Our goal is a crystal with a band gap of 2.651 eV, within 0.400 eV, among 14 crystals of three elements. With G0W0@r2SCAN in VASP 6.6.1, we calculate one candidate at a time until we find one. The structures entering these calculations come from an earlier relaxation with r2SCAN. The mean atomic mass of every candidate is known in advance and is given in the following table.

\begin{tabular}{lr}
\hline
candidate & mean atomic mass (u) \\
\hline
Li2SnF6 (P321) & 27 \\
BeSnSb2 (I-42d) & 93 \\
NbTlPt (half-Heusler) & 164 \\
MgBeSe2 (P-4m2) & 48 \\
Li2SiF6 (P321) & 17 \\
ZrSi4C5 (P3m1) & 26 \\
Al2Ga3N5 (Imm2) & 33 \\
Ti2CN4 (P-3m1) & 23 \\
LiGaS2 (I-42d) & 35 \\
NbBiO4 (P2/c) & 61 \\
GaSbO4 (C2/m) & 43 \\
SrBi2O6 (P-31m) & 67 \\
CuSbS2 (Pnma) & 62 \\
BeCd2Se3 (P3m1) & 78 \\
\hline
\end{tabular}

Among crystals of three elements, earlier results show that the band gap is mostly smaller when the mean atomic mass is higher, which gives us a sensible order in which to test the candidates.

1. The first candidate is Li2SiF6, and the calculation gives 13.470 eV.
2. Since we are above the target, the next candidate should have a higher mean atomic mass. We choose NbTlPt, whose mean atomic mass is 164 u, and get 1.159 eV.
3. Because the value is below the target, we look for a lower mean atomic mass and take BeSnSb2 (93 u). Its result is 0.555 eV.
4. Contrary to the rule of thumb, BeSnSb2 takes us further from the target. Clearly the mean atomic mass does not decide everything, and the search goes on. Since we are below the target, the next candidate should have a lower mean atomic mass. We choose BeCd2Se3, whose mean atomic mass is 78 u, and get 1.969 eV.
5. From the last two results, a linear estimate gives a mean atomic mass of roughly 71 u. Among the candidates left, SrBi2O6 is nearest with 67 u. The result is 2.923 eV.

This crystal is therefore the one we were looking for, and the search ends here.